**Finding a target density among crystals that contain hafnium**

Which of these 11 crystals that contain hafnium has a density of 11.969 g/cm³, within 0.300 g/cm³? To find out, we calculate the density candidate by candidate, with SevenNet-l3i5 in SevenNet 0.13.0. The following table shows the mean atomic mass for all candidates, taken as known.

\begin{tabular}{lrr}
\hline
candidate & structure & mean atomic mass (u) \\
\hline
Ba2ZrHfO6 & Fm-3m & 64 \\
HfTi2WO8 & Imm2 & 49 \\
HfTaC & P3m1 & 124 \\
HfAl2PbO6 & P-3m1 & 54 \\
HfTiNbVO8 & Cm & 42 \\
HfTi3N4 & Pm-3m & 47 \\
Zr2HfNbSe8 & Pmm2 & 90 \\
Zr2HfGeO8 & P1 & 47 \\
HfSi3C4 & P3m1 & 39 \\
Hf4Al2CN & P-3m1 & 99 \\
HfTi2CN2 & I4/mmm & 52 \\
\hline
\end{tabular}

Among crystals that contain hafnium, a higher mean atomic mass has mostly gone together with a higher density in earlier results. This helps us decide which candidate to try next.

We begin with HfAl2PbO6, which gives 7.138 g/cm³. This is too low, so we turn to a crystal with a higher mean atomic mass: Hf4Al2CN, whose mean atomic mass is 99 u. It gives 10.007 g/cm³. Since the value is too low, the next candidate should have a higher mean atomic mass. We take HfTaC, with 124 u, which gives 13.558 g/cm³. At this point the search has found no crystal that fits. The wanted mean atomic mass should lie between 99 u and 124 u, as the results and the guiding rule indicate, and no candidate left to try lies in that range. Across three runs, the closest value was 13.558 g/cm³, for HfTaC.